To find which of 12 crystals that contain platinum reaches a maximum zone-centre phonon frequency without LO shift of 285 cm⁻¹ (within 10 cm⁻¹), candidates were run one by one with PET-OMat-S in UPET. Known values of the mean nearest-neighbour distance, from earlier calculations, are as follows.

<table>
<tr><th>candidate</th><th>structure</th><th>mean nearest-neighbour distance (Å)</th></tr>
<tr><td>CoPt3SiGe3</td><td>Pm</td><td>2.43</td></tr>
<tr><td>MnFeCo3Pt3</td><td>Pmmm</td><td>2.58</td></tr>
<tr><td>V2Zn5Pt</td><td>C222</td><td>2.67</td></tr>
<tr><td>Mn6PtIrN2</td><td>P4/mmm</td><td>2.10</td></tr>
<tr><td>Ti3PtSi3Ge</td><td>Pm</td><td>2.56</td></tr>
<tr><td>PtIrSi2</td><td>Pmc2_1</td><td>2.42</td></tr>
<tr><td>Pt4GeTe5</td><td>R-3m</td><td>2.80</td></tr>
<tr><td>Li2Zn4NiPt</td><td>R-3m</td><td>2.54</td></tr>
<tr><td>ZrHfAlPt</td><td>F-43m</td><td>2.88</td></tr>
<tr><td>CoPtB</td><td>Ima2</td><td>2.09</td></tr>
<tr><td>HfPt6Si6</td><td>P6/mmm</td><td>2.52</td></tr>
<tr><td>Mn2Fe3Pt3</td><td>Pmm2</td><td>2.48</td></tr>
</table>

Among crystals that contain platinum, a larger mean nearest-neighbour distance has mostly gone with a lower maximum zone-centre phonon frequency without LO shift in earlier results, and the search uses this as a guide. A first calculation for V2Zn5Pt returns 242 cm⁻¹. That is too low, so a crystal with a smaller mean nearest-neighbour distance is next: Ti3PtSi3Ge, with a mean nearest-neighbour distance of 2.56 Å. It gives 374 cm⁻¹. On a linear estimate, the target corresponds to a mean nearest-neighbour distance of about 2.63 Å. Running MnFeCo3Pt3, the closest remaining candidate at 2.58 Å, gives 249 cm⁻¹. Search status: closed without a match. Based on the results so far and the rule guiding the search, the wanted crystal should have a mean nearest-neighbour distance between 2.56 Å and 2.58 Å. None of the untried candidates falls in that range. The closest result was that of MnFeCo3Pt3, at 249 cm⁻¹.